To find the share of S replaced by Te at which Cu2HgGeS4 (I-42m) has a band gap of 0.47 eV (within 0.04 eV), calculations were run with HSE06 using VASP. Before these calculations, all structures were relaxed with a different method, r2SCAN. The data set contains runs for 0, 25, 50, 75 and 100 %, and for no other settings.

Starting at 75 %, the calculation gives 0.39 eV. Too low so far. A second point is needed to find the direction, and the run at 50 % gives 0.48 eV. This is within the tolerance, and the search ends after two runs.